Target: a net spin moment per atom of 0.299 μB for FePdPb4 (I422), to within 0.009 μB. Variable: share of Pb replaced by Sn. Calculations: PBE, SIESTA 5.4.2. Lattice parameters and atomic positions come from an earlier relaxation with PBEsol. Calculations are available only at 0, 25, 50, 75 and 100 %.

Run 1: 100 %, result 0.235 μB.

The value from the first run, taken at the outermost setting, was too low. This left one side of the range open, and 50 % was tried next, with the result 0.348 μB.

By a linear estimate from the two latest runs, the target lies at about 72 %. The run is made at 75 %, the nearest possible setting, and gives 0.298 μB.

This is within the tolerance of the target, and the search ends.

All runs described above are listed below in the order in which they were carried out.

\begin{tabular}{lr}
\hline
share replaced (\%) & net moment per atom (μB) \\
\hline
100 & 0.235 \\
50 & 0.348 \\
75 & 0.298 \\
\hline
\end{tabular}